**Identifying a crystal with a specified band gap among crystals that contain tellurium**

The task is to identify, among 12 crystals that contain tellurium, one with a band gap of 0.68 eV within 0.03 eV. Calculations with TASK in GPAW are carried out for one candidate at a time. All calculations start from structures that had previously been relaxed with r2SCAN+rVV10. The known values of mean atomic mass for the candidates are collected in the table below.

| candidate | structure | mean atomic mass (u) |
|---|---|---|
| Sn3Sb6Te7Se5 | P1 | 113 |
| SnSb2TeSe3 | P1 | 104 |
| SnSb2Te4 | C2/m | 125 |
| W3Te5S | Cm | 136 |
| W3Te5Se | Cm | 141 |
| GeBiSbTe4 | Cm | 131 |
| MgSnTeS | R3m | 76 |
| ScGe2SbTe5 | P3m1 | 106 |
| W4Te7Se | Pm | 142 |
| Sn2TeSe | Pmn2_1 | 111 |
| W3Te5O | Cm | 134 |
| Sn3Sb6Te11Se | Cm | 122 |

For crystals that contain tellurium, a higher mean atomic mass has mostly been accompanied by a larger band gap in earlier results. This relation is used to direct the search.

The search started from W3Te5O, for which the calculated band gap is 1.12 eV. Because the result is too high, a candidate with a lower mean atomic mass followed, namely ScGe2SbTe5 with 106 u. The calculated value is 0.40 eV. The last two results, taken on a straight line, point to a mean atomic mass of approximately 117 u. This is best matched among the remaining crystals by Sn3Sb6Te7Se5, with 113 u. The result was 0.67 eV. This identifies the crystal sought, and no further candidates need to be examined.